Using GFN1-xTB in tblite, runs at several settings of strain along [110] under uniaxial stress are made until the volume per atom of AlInP2 (P-4m2) lies within 0.010 Å³ of 23.803 Å³. Results can be obtained for -1.6, -0.8, 0, +0.8 and +1.6 %, and for no other settings.

A first calculation at 0 % yields 23.752 Å³. Here the value is too low. It is known that stretching a crystal usually gives it more volume, so +1.6 % is chosen next. The run gives 23.846 Å³. By a linear estimate from the last two runs, the target lies near +0.87 %. The closest setting available, +0.8 %, gives 23.798 Å³. This is within the tolerance, so the search ends here.